Which of 8 crystals that contain lithium gives an electronic permittivity of 3.832? We accept results within 0.060. Calculations use PBE in the unnamed code, one candidate at a time.

The table below shows the band gap for each candidate. These values come from earlier calculations.

| candidate | structure | band gap (eV) |
|---|---|---|
| Li2O | antifluorite | 4.98 |
| NaLiSe | half-Heusler | 2.51 |
| Li2S | antifluorite | 3.39 |
| Li2Te | antifluorite | 2.51 |
| LiBr | rock salt | 4.91 |
| Li3AgBrCl3 | I4mm | 2.35 |
| LiHF2 | R-3m | 8.06 |
| Li2Se | antifluorite | 2.98 |

The choice is guided by earlier results for crystals that contain lithium. They show that a larger band gap mostly comes with a lower electronic permittivity. Candidate 1 is Li2O. It gives 2.916. Too low. We move to a smaller band gap and try Li2Se (2.98 eV). The result is 4.343. A straight line through the last two points hits the target near a band gap of 3.70 eV. The best remaining match is Li2S, at 3.39 eV. Its result is 3.871. The result is close enough to the target. So this crystal is the one we wanted.